The biaxial strain in the (0001) plane required for WMoS4 (R3m) to have a band gap of 0.52 eV, within a tolerance of 0.02 eV, is found through a series of r2SCAN calculations in VASP 6.6.1. The geometries used here come from an earlier relaxation with PBE+D3(BJ). Runs can be carried out at 0, +0.75, +1.5 and +2.25 %, and at no other setting.

The search begins at 0 %, where the result is 0.93 eV.

The value from the first run, made at the end of the available range, is too high. The search accordingly moves to the settings that remain on one side, beginning with +0.75 %, which gives 0.81 eV.

A linear estimate from the last two results places the target near +2.56 %. The closest setting available, +2.25 %, yields 0.52 eV.

This is within the tolerance, and the search ends after three runs.